The target is a volume per atom of 20.2 Å³ for Al3AsP2 (P3m1), within 0.1 Å³. The setting to vary is the biaxial strain in the (0001) plane. Each run uses PET-OMAD-S in UPET. The available settings are -3.6, -2.4, -1.2 and 0 %, and no others.

The first run is at 0 %. It gives 21.2 Å³. The result is too high. Recall that stretching a crystal usually gives it more volume. We therefore try −1.2 % and get 20.9 Å³. Draw a straight line through the last two results. It meets the target near −4.0 %. So the next run is at −3.6 %, which gives 20.2 Å³. That is close enough. The search took three runs.